Our aim is to tune the pressure until the density of Si3P4 (P6_3/m) equals 2.248 g/cm³ within 0.006 g/cm³, with every step computed using RPBE in ABINIT 10.8.3. Runs can be made at 0, 1, 2, 3 and 4 GPa, but not at values in between or beyond these.

The first run, at 0 GPa, gives 2.236 g/cm³. The result up to this point is too low. It is known that pressure raises the density, so the setting has to be shifted accordingly, and with 1 GPa the calculation gives 2.266 g/cm³. No available setting reaches the target. The two neighbouring settings 0 GPa and 1 GPa bracket 2.248 g/cm³, yet both results miss it by more than the tolerance. Of these, 0 GPa comes closest with 2.236 g/cm³, and a linear interpolation places the target at about 0.4 GPa.